The target is a mean nearest-neighbour distance of 2.8007 Å for TlSe (I4/mcm), with a tolerance of 0.0060 Å. The setting varied is share of Se replaced by S. Each run is an r2SCAN calculation in the unnamed code. The settings that can be computed are 0, 25, 50, 75 and 100 %.

The search starts at 100 %. The result there is 2.7784 Å.

The search began at the end of the range. That first value was too low. So the remaining settings all lie on one side. Next comes 75 %, which gives 2.7986 Å.

This lies close enough to the target of 2.8007 Å. The search stops after two runs.